Here we're looking for the share of Cu replaced by Ge that gives Cu2O (Pn-3m) a lattice parameter a of 4.2262 Å, within 0.0050 Å. The calculations are done with PBEsol in Quantum ESPRESSO 7.5. The runs are limited to 0, 3.12, 6.25 and 12.5 %, with nothing in between.

The first run, at 3.12 %, gives 4.2437 Å. The value is above the target, but one run doesn't tell us which way to move. At 12.5 % we get 4.3263 Å.

If you draw a straight line through the last two points, it reaches the target near 1.1 %. So we go to 0 %, the closest available, and get 4.2234 Å. So we're within the tolerance, and that ends the search.